This search looked for a crystal among 11 crystals that contain magnesium whose mean nearest-neighbour distance was 2.6756 Å to within 0.0300 Å. Each candidate was calculated separately with r2SCAN in the unnamed plane-wave code. The candidates and their known mean atomic mass were as follows.

| candidate | mean atomic mass (u) |
|---|---|
| MgZnSi2Sb2As2 (C2) | 67.4 |
| LaMg2In9 (P-3m1) | 101.7 |
| CaMg5N4 (C2) | 21.8 |
| Mg5Sn2O7 (C2/m) | 33.6 |
| La2MgTiO6 (R-3) | 44.6 |
| ScAlMgO4 (R3m) | 22.9 |
| MgHgS2 (P3m1) | 72.3 |
| Mg2Zn2CdSe5 (Imm2) | 68.7 |
| Mg7ZnSe8 (Cmmm) | 54.2 |
| MgZn2O3 (Imm2) | 33.8 |
| MgZn2Te3 (Cmc2_1) | 89.6 |

In earlier results for crystals that contain magnesium, a larger mean nearest-neighbour distance was mostly found where the mean atomic mass was higher. This trend guided the search.

1. For the first candidate, Mg2Zn2CdSe5, the calculated mean nearest-neighbour distance was 2.5259 Å.
2. To bring the value up toward the target, MgHgS2 was taken next for its higher mean atomic mass of 72.3 u. The result was 2.4859 Å.
3. MgHgS2 went against the expected trend, moving the result away from the target. Since mean atomic mass did not account for this alone, the search continued. Since the last result fell short of the target, MgZn2Te3 was tried next, as its mean atomic mass of 89.6 u was higher. It gave 2.6716 Å.

Its result lay close enough to the target of 2.6756 Å, so this was the crystal that was looked for.